**Screening crystals of space group R3m that contain arsenic by band gap**

Using LAK in VASP 6.6.1, we work through 14 crystals of space group R3m that contain arsenic, one at a time, in search of a band gap of 0.874 eV within 0.060 eV. A relaxation with PBEsol provides the crystal structures used here.

The mean atomic mass of each candidate is already known and appears in the following table.

```
candidate	mean atomic mass (u)
CdSnAsN	80.0
Mg2AsCl	39.7
In7Sb5As2	111.6
Al4InAs3P2	50.9
Ga5Sb2As2P	77.3
HgSnAsN	102.1
Ga5SbAs2P2	68.2
GaIn3AsP3	72.8
Al3Ga2Sb2As3	68.9
In4As3P	89.4
In2SbAs	106.6
GaBAs2	57.6
GaIn4As2P3	77.2
Ga4As3P	66.8
```

Earlier results establish a rule that holds for crystals of space group R3m that contain arsenic: as the mean atomic mass rises, the band gap mostly falls. This rule steers the search.

We calculate In7Sb5As2 first and obtain 0.000 eV.

The result is too low. A lower mean atomic mass points to Ga5Sb2As2P, with 77.3 u, and the calculation gives 0.173 eV.

We continue with Al4InAs3P2, whose mean atomic mass is lower at 50.9 u, because the last result is too low. This yields 1.408 eV.

A linear estimate from the last two results places the target near a mean atomic mass of 62.3 u. The nearest remaining candidate is Ga4As3P (66.8 u), which yields 1.643 eV.

Contrary to the rule of thumb, Ga4As3P takes the result further from the target, which shows that the mean atomic mass is not all that counts. To bring the result down, we take a crystal with a higher mean atomic mass, namely GaIn4As2P3 at 77.2 u. Its result is 0.650 eV.

Drawing a straight line through the two latest results, we expect the target at a mean atomic mass of about 74.9 u. We take GaIn3AsP3, at 72.8 u the closest left, and obtain 0.896 eV.

With this value within the tolerance, the search has found its crystal after six runs.